For NaZnP (P4/nmm) I look for the strain along [001] under uniaxial stress that brings the volume per atom to 17.96 Å³ within 0.03 Å³. The runs are PBE+D3 calculations done in Quantum ESPRESSO 7.5. Only the settings -3, -1.5, 0, +1.5 and +3 % are open to calculation.

At 0 % the result is 18.31 Å³. The value so far is too high. Since stretching a crystal usually gives it more volume, I move to -3 %, which gives 17.98 Å³. This meets the target of 17.96 Å³ within the tolerance, so no further run is needed.